### Search among crystals of space group I-43m for a target density

To find which of 10 crystals of space group I-43m has a density of 2.5 g/cm³ within 0.2 g/cm³, I calculated the candidates one by one with PBE in VASP 6.6.1.

The table below gives the known mean atomic mass for every candidate.

```
candidate   mean atomic mass (u)
Zr4F                       76.78
SnS4                       49.39
BiO4                       54.60
Si4N                       25.27
Mg7O                       23.27
MnGa15As16                 71.86
Ti4H3                      27.78
Zr3PdSe4                   87.00
Zn3Sb4O6F6                 47.01
Cd4H                       90.13
```

Among crystals of space group I-43m, a higher mean atomic mass has mostly gone with a higher density in earlier results, and I chose candidates accordingly. For the first candidate, Zr4F, the calculation gives 5.8 g/cm³. The value is above the target. Moving to a lower mean atomic mass, I calculated Si4N, whose mean atomic mass is 25.27 u, and found 2.8 g/cm³. Because this is too high, I picked Mg7O next, with a lower mean atomic mass (23.27 u). The calculation yields 1.7 g/cm³. I stopped the search at this point. The results and the search rule put the wanted mean atomic mass between 23.27 u and 25.27 u, but no untried candidate lies in this interval. Of the crystals I computed, Si4N came closest, at 2.8 g/cm³.